## Selection of point defects in crystals that contain selenium by change in volume per atom

Which of 9 point defects in crystals that contain selenium has a change in volume per atom of -5.3 %, within 0.2 %? The change in volume per atom is calculated for one candidate at a time with rev-vdW-DF2 in Quantum ESPRESSO 7.5.

For each candidate, the distance to the site's neighbours from earlier calculations is as follows.

| candidate | crystal structure | defect | mean distance to neighbours (Å) |
|---|---|---|---|
| Ti2TeSe2S | P3m1 | Sb-doped, cell of 24 atoms | 2.9169 |
| W4TeSe7 | P3m1 | I-doped, cell of 36 atoms | 2.8146 |
| MoTeSe | P6_3mc | 25% Sb | 2.8604 |
| NbW3SeS7 | P3m1 | 4.76% Sb | 2.8002 |
| W2Se3S | P3m1 | I-doped, cell of 24 atoms | 2.7800 |
| TiMoTe2Se2 | P3m1 | Bi-doped, cell of 24 atoms | 2.9248 |
| Sn2SeS3 | P3m1 | I-doped, cell of 24 atoms | 3.0446 |
| TiSe2 | CdI2 type | La-doped, cell of 27 atoms | 2.8965 |
| Mo2Te3Se | P2_1/m | 16.7% As | 2.5333 |

In earlier results for point defects in crystals that contain selenium, those with a larger distance to the site's neighbours mostly showed a larger change in volume per atom. Candidates are chosen with this in mind.

1. Starting with I-doped Sn2SeS3, the result is 4.7 %.
2. The value is too high. I-doped W2Se3S is calculated next, because its distance to the site's neighbours of 2.7800 Å is smaller. The result is 1.1 %.
3. To lower the result, Mo2Te3Se with 16.7% As, with a smaller distance to the site's neighbours of 2.5333 Å, is calculated next: -5.4 %.

It is thus the crystal sought, found after three runs.